**Hunting for a particular volume per atom among crystals of space group Fmmm**

Calculations with PBEsol in GPAW, made one candidate at a time, are used to find which of 12 crystals of space group Fmmm reaches a volume per atom of 13.94 Å³, within 0.60 Å³.

The candidates and their known values of mean atomic mass are these:

\begin{tabular}{lr}
\hline
candidate & mean atomic mass (u) \\
\hline
Ta2Mo & 152.6 \\
MgSnPb & 116.7 \\
Rb2K2AlGa3H16 & 20.9 \\
TaW2Si6 & 79.7 \\
AlTlCu & 98.3 \\
CoPtB & 88.3 \\
CsCdI2Br & 115.8 \\
NbW2Si6 & 69.9 \\
VW2Si6 & 65.2 \\
CdSnPb & 146.1 \\
Co7Ir & 75.6 \\
TiTaZnSi & 80.6 \\
\hline
\end{tabular}

Previous results for crystals of space group Fmmm suggest a useful rule: where the mean atomic mass is higher, the volume per atom is mostly larger too. The search makes use of this.

First up is AlTlCu: its volume per atom comes out at 18.96 Å³. Since the value is above the target, a crystal with a lower mean atomic mass comes next. Co7Ir, whose mean atomic mass is 75.6 u, yields 11.02 Å³. A straight line through the last two points suggests a mean atomic mass near 83.9 u. Of those left, TiTaZnSi (80.6 u) comes closest, and yields 14.83 Å³. Too high, so we turn to a lower mean atomic mass, choosing TaW2Si6 (79.7 u), which gives 13.74 Å³. That settles it: this is the crystal that meets the target of 13.94 Å³.